Among 13 crystals of space group P3m1, a crystal with an elastic constant C44 of 50.44 GPa, within 4.00 GPa, was sought. Candidates were calculated one after another using MACE-MPA-0 in MACE.

Values of mean nearest-neighbour distance for each candidate, taken from earlier calculations, were as follows.

| candidate | mean nearest-neighbour distance (Å) |
|---|---|
| Ge5Sn7 | 2.6558 |
| Ga6Sb5As | 2.6334 |
| AlNiCu2 | 2.4897 |
| HgSiAsN | 2.0375 |
| Al2Ga6As7N | 2.3746 |
| Co7Ag2Sn3 | 2.5259 |
| Zn4Te2SeS | 2.5132 |
| SrCeO3 | 2.3110 |
| WMo7N8 | 2.1704 |
| AlGa2SbP2 | 2.4262 |
| Zn3HgTe2SeS | 2.5459 |
| ZrHfCrN3 | 2.1698 |
| Si2GeC3 | 1.9131 |

Among crystals of space group P3m1, a larger mean nearest-neighbour distance had mostly gone with a lower elastic constant C44 in earlier results, and the choice was guided by this.

The first calculation, for Co7Ag2Sn3, gave 21.60 GPa. The value was too low. The search moved to a smaller mean nearest-neighbour distance with AlGa2SbP2 (2.4262 Å), which gave 30.75 GPa. The last two results, joined by a straight line, suggested a mean nearest-neighbour distance of about 2.2117 Å. The next run was therefore for WMo7N8, at 2.1704 Å, and gave 198.87 GPa. A straight line through the last two results gave about 2.3962 Å for the mean nearest-neighbour distance at the target. The candidate left closest to this was Al2Ga6As7N, at 2.3746 Å, and it gave 28.41 GPa. A straight line through the last two results put the target at a mean nearest-neighbour distance of about 2.3482 Å. Of the remaining candidates, SrCeO3 came nearest, with 2.3110 Å, and it gave 52.15 GPa. This crystal was accepted as the one sought, which ended the search.